### Among crystals of three elements, a crystal with the wanted transverse speed of sound

Which of these 10 crystals of three elements has a transverse speed of sound of 2.168 km/s, to within 0.040 km/s? We work through them one at a time with SevenNet-l3i5 in SevenNet. The following table collects the volume per atom of the candidates from earlier calculations.

| candidate | volume per atom (Å³) |
|---|---|
| Co2NiCu (I4/mmm) | 11.10 |
| Ce2CuO4 (I4/mmm) | 13.46 |
| MnPd9Pt2 (P-3m1) | 15.28 |
| InIrO4 (I4_1md) | 12.21 |
| YTi3O6 (R3) | 11.55 |
| Na2BrCl (P4/mmm) | 25.35 |
| W5SiB2 (I4/mcm) | 12.91 |
| Zr3SiC4 (P-43m) | 15.31 |
| CoNi6Pt (P4/mmm) | 11.50 |
| CdAg2Pb (Pmm2) | 22.53 |

Among crystals of three elements, a larger volume per atom mostly goes with a lower transverse speed of sound, according to earlier results. This tells us where to look first.

The first candidate is W5SiB2. Its transverse speed of sound comes out as 2.546 km/s.

To bring the value down we choose a larger volume per atom: MnPd9Pt2 has 15.28 Å³ and gives 2.161 km/s.

This is close enough to the target of 2.168 km/s, and the search ends with this crystal after two runs.